This search runs through 14 crystals of space group I4_1/a that contain oxygen one by one. It stops at a density of 8.9 g/cm³, within 0.2 g/cm³. All calculations use MACE-MPA-0 in MACE 0.3.16.

The table below gives the known mean atomic mass of each candidate.

```
candidate,mean atomic mass (u)
BaAu2O4,85
LuVO4,48
ZrSnO4,46
LuNbO4,55
HfSnO4,60
ZrSiO4,31
ScNbO4,34
BiVO4,54
ScTaO4,48
SrAu2O4,78
ScAsO4,31
BaMoO4,50
Li2Si2O5,17
AgTcO4,45
```

Earlier results for crystals of space group I4_1/a that contain oxygen show a trend. Those with a higher mean atomic mass mostly have a higher density. This guides the choice.

1. BaMoO4 is calculated first. It gives 4.7 g/cm³.
2. That is too low. The next candidate has a higher mean atomic mass: BaAu2O4, at 85 u. It gives 8.8 g/cm³.

The result matches 8.9 g/cm³. This crystal is the answer.